This search finds the pressure that gives Ag (fcc) a Fermi velocity of 14.289 ×10⁵ m/s, within 0.010 ×10⁵ m/s. Each run is a PBEsol calculation in VASP. Only the settings 0, 2, 4 and 6 GPa can be computed.

The search starts at 0 GPa, which gives 14.215 ×10⁵ m/s. Since the first run sat at the edge of the available settings and fell short of the target, the search can move in one direction only. 4 GPa comes next and yields 14.361 ×10⁵ m/s. A straight line through the last two runs reaches the target at about 2.0 GPa. The nearest available setting, 2 GPa, gives 14.290 ×10⁵ m/s. This matches the target within the tolerance. The search ends here, after three runs.